At which pressure does the maximum atomic spin moment of FeCoNi6B4 (Amm2) come to 1.620 μB, within 0.010 μB? This question is answered here with PBEsol calculations in GPAW. Only the settings 0, 4, 8 and 12 GPa were available for the runs.

The search begins at 0 GPa, where the result is 1.648 μB. Run one used an end setting and came out too high. That leaves settings on one side only. Next is 8 GPa, which gives 1.506 μB.

The target lies between the results at 0 GPa and 8 GPa, so the next run was made at 4 GPa, between the two, and it gives 1.573 μB. Neither 0 GPa nor 4 GPa meets the tolerance, although the target of 1.620 μB lies between their results and the two settings are neighbours. The closest result is 1.648 μB, from 0 GPa. Drawing a straight line between both results gives about 1.5 GPa for the target.